Workflow record: volume per atom of BePbF4 (Pnma) controlled by pressure

For BePbF4 (Pnma), the pressure was sought at which the volume per atom equalled 13.851 Å³ to within 0.060 Å³. The runs used rev-vdW-DF2 in Quantum ESPRESSO. Runs were possible only at the following settings: 0, 0.5, 1 and 2 GPa.

At 0 GPa, the first run gave 14.617 Å³. At this point the result was too high. It is known that pressure lowers the volume per atom. The search therefore moved to 1 GPa, which gave 13.890 Å³. The result lay close enough to the target of 13.851 Å³, so the search stopped here.